Mg4As2O9 (P-3): finding the pressure that gives the wanted lattice parameter a

Goal: a lattice parameter a of 5.0717 Å for Mg4As2O9 (P-3), within 0.0040 Å, by adjusting the pressure. Calculations: SevenNet-0, SevenNet. The only settings available for runs are 0, 2, 4, 6 and 8 GPa.

I started at 0 GPa, which gives 5.0926 Å.

The result so far is too high. Since pressure usually shortens the lattice parameters, I moved to 2 GPa, which gives 5.0722 Å.

That is within the tolerance, so the search ends here.